## Searching crystals of three elements for a chosen elastic constant C13

Target: an elastic constant C13 of 195.47 GPa, within 2.00 GPa. The candidates are 10 crystals of three elements. We run PET-OMAD-S+D3(BJ) calculations in UPET 0.3.1, one crystal after another.

The table below shows the mean nearest-neighbour distance for each candidate. These values come from earlier calculations.

| candidate | structure | mean nearest-neighbour distance (Å) |
|---|---|---|
| Ga6As5P | P3m1 | 2.3992 |
| Zr3Ge3N8 | P-6 | 1.8980 |
| Zn3Te2S | P3m1 | 2.4458 |
| NaTaO3 | P4/mbm | 2.0709 |
| LaOF | R-3m | 2.4505 |
| ScSbSe3 | R3m | 2.6824 |
| Si3GeO8 | R-3 | 1.8037 |
| GaAlP2 | R3m | 2.3395 |
| BaHfS3 | P4mm | 2.6494 |
| BiSb3S6 | R3m | 2.6917 |

For crystals of three elements, earlier results link mean nearest-neighbour distance and elastic constant C13. As the mean nearest-neighbour distance rises, the elastic constant C13 usually falls. The choice follows that link.

The search begins with Zr3Ge3N8, which gives 35.68 GPa. Since the value is too low, we look for a smaller mean nearest-neighbour distance. Si3GeO8 has 1.8037 Å. It gives 195.81 GPa. The result is close enough to the target. So this crystal is the one we wanted.